Using SIESTA 5.4.2 with LDA, we go through 12 crystals that contain sulfur, one at a time, to find a minimum direct gap of 1.545 eV within 0.100 eV.

For every candidate, the mean atomic mass is already known and listed here.

```json
[
  {"candidate": "Zn3TeS2", "structure": "P3m1", "mean atomic mass (u)": 64.64},
  {"candidate": "Cd5Te4S", "structure": "R3m", "mean atomic mass (u)": 110.45},
  {"candidate": "Cd6SeS5", "structure": "P3m1", "mean atomic mass (u)": 76.14},
  {"candidate": "CdSO4", "structure": "Cmcm", "mean atomic mass (u)": 34.74},
  {"candidate": "HfPtSe2S2", "structure": "P2/m", "mean atomic mass (u)": 99.27},
  {"candidate": "Ga2SeS", "structure": "R3m", "mean atomic mass (u)": 62.62},
  {"candidate": "Sn4TeSeS2", "structure": "Pm", "mean atomic mass (u)": 93.19},
  {"candidate": "Zn5Se4S", "structure": "R3m", "mean atomic mass (u)": 67.48},
  {"candidate": "GaInS2", "structure": "P6_3mc", "mean atomic mass (u)": 62.17},
  {"candidate": "WMo3S8", "structure": "Imm2", "mean atomic mass (u)": 60.68},
  {"candidate": "RbLiS", "structure": "P4/nmm", "mean atomic mass (u)": 41.49},
  {"candidate": "Mg3Zn3Se5S", "structure": "Cm", "mean atomic mass (u)": 58.00}
]
```

We let earlier results for crystals that contain sulfur guide the choice. In those, the ones with a higher mean atomic mass mostly have a smaller minimum direct gap.

Our first calculation is for RbLiS, and it gives a minimum direct gap of 3.063 eV. We need to come down, so we try a higher mean atomic mass: Cd6SeS5 at 76.14 u, which gives 0.790 eV. The last two results, joined by a straight line, call for a mean atomic mass of about 64.63 u. We take Zn3TeS2, the nearest remaining match at 64.64 u, and get 0.348 eV. The result for Zn3TeS2 moved away from the target, against the rule of thumb, so the mean atomic mass is not all that counts. The search goes on. With the result below the target, the next choice is Mg3Zn3Se5S, which has a lower mean atomic mass of 58.00 u. Its result is 1.750 eV. From a straight line through the last two points, the target should sit at a mean atomic mass of about 58.97 u. WMo3S8, at 60.68 u, is the closest one left and gives 1.515 eV. That matches the target of 1.545 eV, so this is the crystal we were looking for, found after five runs.